At what biaxial strain in the (0001) plane does the band gap of AlH3 (R-3c) reach 3.173 eV, within 0.010 eV? Calculations with r2SCAN in VASP 6.6.1 answer this question. Calculations can be run only at the settings -2.4, -1.6, -0.8 and 0 %.

The search starts at −0.8 %, where the value is 3.142 eV. The value falls short of the target. To learn the direction, we try −1.6 %, which gives 3.190 eV. The results for −1.6 % and −0.8 % enclose the target of 3.173 eV. These two settings are adjacent among those available. Neither is close enough to the target. The better of the pair is −1.6 %, at 3.190 eV. A straight line through both results crosses the target at roughly −1.32 %.